# Which of the sheets that contain chlorine has the wanted minimum direct gap

Among 10 sheets that contain chlorine, the aim is one with a minimum direct gap of 3.680 eV, within 0.200 eV. Candidates are calculated one after another with rev-vdW-DF2 in Quantum ESPRESSO. Previous calculations provide the mean nearest-neighbour distance for all candidates, as follows:

```
candidate,form,mean nearest-neighbour distance (Å)
CdCl2,2 layers,2.659
CaCl2,2 layers,2.743
MgCl2,2 layers,2.514
PbCl2,"turned 180°, Cl over Cl",2.924
ZnGeCl6,single layer,2.347
CdSiCl6,2 layers,2.292
AgPb4ClO4,2 layers,2.303
Ge2NCl,single layer,2.150
ZrNCl,2 layers,2.340
TiPbCl6,single layer,2.419
```

In earlier results for sheets that contain chlorine, the minimum direct gap was mostly larger where the mean nearest-neighbour distance was larger. I took this as the guide for the search.

ZnGeCl6 comes first. The calculation gives 2.409 eV.

That is too low, so the next candidate has a larger mean nearest-neighbour distance: CdCl2, at 2.659 Å. It gives 3.570 eV.

This is the crystal in question. The search is finished after two runs.